A worked search: ionisation energy across films with (11-20) faces

We have 9 films with (11-20) faces. We want one with an ionisation energy of 5.513 eV, give or take 0.020 eV. Each candidate is calculated in turn, using SCAN in GPAW 26.7.0. The crystal structures were relaxed beforehand, with r2SCAN. Before we start, here is the band gap of each candidate, taken from earlier calculations.

```
candidate,crystal structure,film,band gap (eV)
AlGeP(11-20),P3m1,9.8 Å,0.5
AlGaBAs3(11-20),P3m1,9.6 Å,0.9
CdHgTeS(11-20),P3m1,4.4 Å,2.0
Al3AsPN(11-20),P3m1,7.3 Å,1.7
GeC5(11-20),P3m1,8.3 Å,0.6
Al2GaAsP2(11-20),P3m1,7.8 Å,1.6
Al2GaAs3(11-20),P3m1,10.1 Å,1.1
HgCdTe2(11-20),P3m1,11.5 Å,1.1
Cd2PCl(11-20),P3m1,8.6 Å,1.1
```

In earlier results for films with (11-20) faces, band gap and ionisation energy mostly rise together. So we pick candidates by their band gap.

We begin with AlGeP(11-20). Its calculated ionisation energy is 5.256 eV. With the result below the target, the search moved to HgCdTe2(11-20), whose band gap is larger at 1.1 eV, and obtained 5.313 eV. To bring the value up, the next candidate has a larger band gap: Al3AsPN(11-20) (1.7 eV). The result is 5.509 eV. So this is the crystal that matches the target of 5.513 eV. The search ends.